### Worked exercise: searching crystals of two elements for a given density

Problem: which of 13 crystals of two elements has a density of 4.95 g/cm³, within 0.60 g/cm³? We calculate the density one candidate at a time, with PBEsol in VASP. Each candidate's mean atomic mass is given below. These values are known before the search begins.

| candidate | mean atomic mass (u) |
|---|---|
| ZnPt (CsCl type) | 130.23 |
| NbMo2 (P-3m1) | 94.94 |
| SiC (Cc) | 20.05 |
| Zr3C2 (R-3c) | 59.54 |
| TaB (rock salt) | 95.88 |
| EuZn3 (Fm-3m) | 87.03 |
| PdIr (P4/mmm) | 149.32 |
| ZrS2 (Pca2_1) | 51.78 |
| Li2S (Pn-3m) | 15.31 |
| TaAu (P4/mmm) | 188.96 |
| ScBr2 (fluorite) | 68.25 |
| TiGe2 (Fddd) | 64.38 |
| V3Pt4 (I4/mmm) | 133.31 |

Among crystals of two elements, a higher mean atomic mass mostly goes with a higher density. This is known from earlier results. It helps us choose the next candidate.

A first calculation for EuZn3 yields a density of 7.96 g/cm³. This is too high. So we choose a crystal with a lower mean atomic mass: Zr3C2, with 59.54 u. It gives 6.55 g/cm³. A straight line through the last two results puts the target at a mean atomic mass of about 28.35 u. Of the remaining crystals, SiC comes nearest, with 20.05 u. It gives 3.08 g/cm³. From the last two points, a straight line predicts a mean atomic mass of roughly 41.33 u. The nearest remaining crystal is ZrS2, with 51.78 u. It yields 4.42 g/cm³. The value 4.42 g/cm³ for ZrS2 lies within the tolerance. So ZrS2 is the answer, found after four runs.